The task is to find a crystal with an effective hole mass of 1.242 mₑ, within 0.100 mₑ, among 15 crystals of three elements. Each candidate is calculated separately with r2SCAN in VASP.

The table below lists the band gap of each candidate, as known from earlier calculations.

```
candidate,structure,band gap (eV)
Ca4H3F5,P-43m,5.351
SiGe3O8,Cmmm,3.106
Ga3As2P,Cmc2_1,1.286
KTlCl2,P-3m1,4.183
RbCdP,P4/nmm,0.944
Al3As2P,P3m1,1.729
GePb3Te4,R3m,1.052
Sn2Bi2O7,Fd-3m,3.141
Si3CN4,Pm,1.309
RbClO3,R3m,5.734
Mg3ZnSe4,P3m1,2.540
CaZn2P2,P-3m1,1.118
HfGe3O8,C2/m,2.733
In3SbP2,Imm2,0.315
TlBiS2,R-3m,0.727
```

For crystals of three elements, previous results link the two properties. A larger band gap usually comes with a larger effective hole mass. This guides the choice. The first candidate is Si3CN4. Its effective hole mass comes out as 0.613 mₑ. The value lies below the target. A larger band gap is called for, and Mg3ZnSe4, at 2.540 eV, gives 0.502 mₑ. With Mg3ZnSe4, the search moves away from the target. The band gap clearly does not account for everything. We proceed nonetheless. The next candidate, KTlCl2, has a larger band gap of 4.183 eV, since the last result was too low. It gives 1.312 mₑ. This meets the target of 1.242 mₑ within the tolerance. The crystal sought has been found after three runs.